At what strain along [0001] under uniaxial stress does the band gap of ZnS (P6_3mc) reach 2.875 eV, to within 0.010 eV? In this example we answer that question with HSE06@PBE calculations in GPAW. The crystal structures used here had already been relaxed with PBE, which is a different method. Each calculation has to use one of the settings listed here: 0, +1.5, +3 and +4.5 %.

Our first calculation is at 0 %. The result is 3.170 eV.

Our first run sat at one end of the range of settings, and the value it gave was too high. The only way forward is towards the other end, so we try +3 % next and obtain 2.982 eV.

The last two runs define a straight line, which crosses the target near +4.7 %. The closest setting on offer is +4.5 %. It gives 2.871 eV.

That falls within the tolerance, and the search is complete.